Selecting among crystals that contain tin by minimum direct gap

We screened 10 crystals that contain tin for a minimum direct gap of 0.54 eV, within 0.05 eV, by calculating one candidate at a time with rev-vdW-DF2 in VASP. Each candidate is listed below together with its known mean atomic mass.

| candidate | structure | mean atomic mass (u) |
|---|---|---|
| Sn2S3 | Pnma | 66.7 |
| ZnCdSn2O4 | Imm2 | 59.9 |
| GeSnTeS | R3m | 87.8 |
| MgSnO3 | P4mm | 38.2 |
| SnBiPS6 | R3 | 61.2 |
| Ge5Sn3TeSe7 | Pm | 87.5 |
| SnPb3Te2Se2 | Pm | 144.2 |
| SiSnP2 | R3m | 52.2 |
| GeSnO2 | Aem2 | 55.8 |
| HfSnS4 | P-3m1 | 70.9 |

Candidates were chosen according to earlier findings for crystals that contain tin, in which a higher mean atomic mass mostly accompanied a smaller minimum direct gap.

The calculation for HfSnS4, the first candidate, yielded 1.56 eV. As the result was too high, SnPb3Te2Se2 followed, with a higher mean atomic mass of 144.2 u. It gave 0.25 eV. As the result was too low, GeSnTeS followed, with a lower mean atomic mass of 87.8 u. It gave 0.36 eV. The result fell short of the target, so a candidate with a lower mean atomic mass was calculated next. For Ge5Sn3TeSe7, with 87.5 u, the result was 0.57 eV. The result met the target of 0.54 eV within the tolerance, and this crystal was taken as the one sought.